Among 11 crystals that contain selenium, one is sought whose band gap equals 2.162 eV within 0.070 eV. The candidates are calculated one after the other with PBEsol in Elk 10.4.9. Before these calculations, the structures were relaxed with r2SCAN. For each candidate, the already known mean atomic mass is listed below.

| candidate | structure | mean atomic mass (u) |
|---|---|---|
| Ca3Te2Se | P-6m2 | 75.7 |
| HgSe | rock salt | 139.8 |
| YSe | rock salt | 83.9 |
| MgSe | rock salt | 51.6 |
| HfSe | WC type | 128.7 |
| CdHgSnSe3 | P3m1 | 111.4 |
| Ca2TeSe | P-6m2 | 71.7 |
| K2SeBr6 | Fm-3m | 70.7 |
| CdSe | wurtzite | 95.7 |
| NaAgSe | P4/mmm | 69.9 |
| Sn4TeSeS2 | C2/m | 93.2 |

The choice is guided by earlier results for crystals that contain selenium: where the mean atomic mass is higher, the band gap mostly takes a smaller value. For HgSe, the first candidate, the calculation gives 0.000 eV. As the value falls short of the target, the next candidate should have a lower mean atomic mass. This is Ca2TeSe, at 71.7 u, which gives 2.123 eV. This crystal is therefore the one sought, and the search ends.